Screening crystals of space group R-3m for a target Fermi velocity

In this section, 9 crystals of space group R-3m were searched for one with a Fermi velocity of 1.6 ×10⁵ m/s to within 0.2 ×10⁵ m/s. The runs were made one after another with r2SCAN in the unnamed code. Relaxation of the crystal structures had been carried out earlier, with PBEsol.

Before the search, the mean atomic mass of every candidate was available. These values are listed in the table that follows.

```
candidate	mean atomic mass (u)
ErNbC2	71.05
NaTiS2	33.74
MgCrO2	27.07
HfTaSi2	103.90
TaSiGe2	88.57
AgMo	101.91
ZrTaSi2	82.09
TiTaSi2	71.25
MgFeO2	28.04
```

In choosing among the candidates, use was made of earlier results for crystals of space group R-3m: those with a higher mean atomic mass had mostly shown a higher Fermi velocity.

For MgFeO2, the first candidate, the Fermi velocity was 2.5 ×10⁵ m/s. This was too high, so a crystal with a lower mean atomic mass was taken next: MgCrO2, whose mean atomic mass was 27.07 u. It gave 1.5 ×10⁵ m/s. This result met the target of 1.6 ×10⁵ m/s within the tolerance, so the crystal sought had been identified after two runs.